At which pressure does the lattice parameter c of Ca2ZrHfS6 (R3) reach 17.1506 Å, within 0.0300 Å? Calculations with PET-OMAD-S in UPET answer this. The calculations are limited to 0, 2, 4 and 8 GPa.

Starting at 0 GPa, we obtain 17.7124 Å. So far the result is too high, and pressure usually shortens the lattice parameters. The search therefore moves to 2 GPa, with 17.5537 Å. A linear estimate from the last two runs puts the target at about 7.1 GPa, so we run the closest setting, 8 GPa, and get 17.1528 Å. This lies close enough to the target of 17.1506 Å, and the search is complete after three runs.

The full sequence of runs is given below.

| pressure (GPa) | c (Å) |
|---|---|
| 0 | 17.7124 |
| 2 | 17.5537 |
| 8 | 17.1528 |